Which of 9 single layers comes to an effective hole mass of 0.706 mₑ, within 0.100 mₑ, was determined through successive optB86b-vdW calculations in VASP, one candidate per run. Before the calculations, the structures were relaxed with PBE.

The candidates and their band gap, as known from earlier calculations, are set out below.

```
candidate  band gap (eV)
InSbSe3             0.69
BiSbSe3             0.64
HfTiS4              0.46
ZrHfS4              1.19
GaSbSe3             0.47
SnPS3               1.60
PbPS3               2.05
ScSbSe3             1.16
SiPS3               1.50
```

For single layers, earlier calculations indicate that the effective hole mass is mostly larger where the band gap is larger. The search made use of this. The initial candidate, ScSbSe3, has a calculated effective hole mass of 0.416 mₑ. The value being too low, the search turns to ZrHfS4, which has a larger band gap (1.19 eV). Its calculated value is 0.260 mₑ. The result for ZrHfS4 moved away from the target, contrary to the rule of thumb, which shows that the band gap is not the only factor. As the value is below the target, SiPS3 is chosen next for its larger band gap of 1.50 eV, and it gives 0.682 mₑ. This crystal is therefore the one that was sought, and the search ended there.